# Strain along [11-20] under uniaxial stress and the uniaxial stress of NaNO3 (R-3c)

Calculations with PET-MAD-S 1.6 in UPET 0.3.1 show at which strain along [11-20] under uniaxial stress the uniaxial stress of NaNO3 (R-3c) comes to 0.418 GPa, within 0.040 GPa. The available settings are -1, -0.5, +0.5 and +1 %. No others can be used.

At -1 %, the first run yields -0.424 GPa. A value that is too low calls for a change of setting. Since more stretching needs more tensile stress, the change went toward +0.5 %. This gave 0.213 GPa. Drawing a straight line through the last two results gives about +0.98 %. The run at +1 %, the nearest setting, yields 0.410 GPa. This meets the target of 0.418 GPa within the tolerance. The search ends after three runs.